Identifying, among crystals of four elements, a crystal with a specified Debye temperature

The aim here is to identify, among 13 crystals of four elements, a crystal whose Debye temperature equals 507 K within 10 K. Candidates are calculated one after another with MACE-MPA-0 in MACE. For each candidate, the volume per atom has been determined in earlier calculations. These values are collected below.

| candidate | structure | volume per atom (Å³) |
|---|---|---|
| LiSnNO | Pca2_1 | 13.499 |
| ZrHfSnO6 | P3m1 | 11.157 |
| ZrHf2CN2 | I4/mmm | 12.017 |
| AlCoCuRu | F-43m | 12.653 |
| Ca2SiGeO6 | Fm-3m | 10.046 |
| SrHfRu2Si2 | P4mm | 20.243 |
| FeNi4Cu2Pt | P4mm | 12.020 |
| ZrTiPb2O6 | P4/mmm | 13.696 |
| YMn6Ge5Sn | P-6m2 | 15.255 |
| Al4GaSb2As3 | I-4m2 | 25.659 |
| CaZn2SbAs | P3m1 | 23.875 |
| Mn6AlGaC2 | Fm-3m | 11.437 |
| Y2TaNbO8 | Immm | 13.674 |

Among crystals of four elements, a larger volume per atom has in earlier results mostly gone together with a lower Debye temperature. The search draws on this tendency.

The first calculation, for SrHfRu2Si2, gives a Debye temperature of 291 K. The result lies below the target. A candidate with a smaller volume per atom is therefore selected, namely LiSnNO, at 13.499 Å³, and its calculation yields 383 K. Since the value falls short of the target, the next candidate should have a smaller volume per atom. The choice falls on Ca2SiGeO6 (10.046 Å³), which gives 835 K. A straight line through the preceding two results meets the target at a volume per atom of approximately 12.552 Å³. The candidate closest to this is AlCoCuRu, with 12.653 Å³, and it yields 414 K. Drawing a straight line through the two most recent results, the target corresponds to a volume per atom of approximately 12.077 Å³. The closest remaining candidate is FeNi4Cu2Pt, at 12.020 Å³, which gives 390 K. Against the expected tendency, FeNi4Cu2Pt lies further from the target than before. The volume per atom evidently does not determine the outcome on its own, and the search proceeds. To raise the result, the search moves to a smaller volume per atom, selecting ZrHfSnO6 (11.157 Å³). The value obtained is 512 K. This crystal thus satisfies the criterion, and the search ends here.